The question addressed here is at which biaxial strain in the (110) plane the minimum direct gap of SrF2 (fluorite) reaches 7.01 eV, within 0.01 eV, and it is answered by LDA calculations in GPAW 26.7.0. Calculations are available only at -2, -1, 0, +1 and +2 %, so the answer can be given only in terms of these settings.

Starting at +2 %, the first run returns 6.84 eV.

The opening run used a setting at the limit of the range, and its value turned out to be too low. This left only one side of the range open, so the search moved on to 0 %, where the value was 7.01 eV.

The result is thus within the tolerance, which concludes the search after two runs.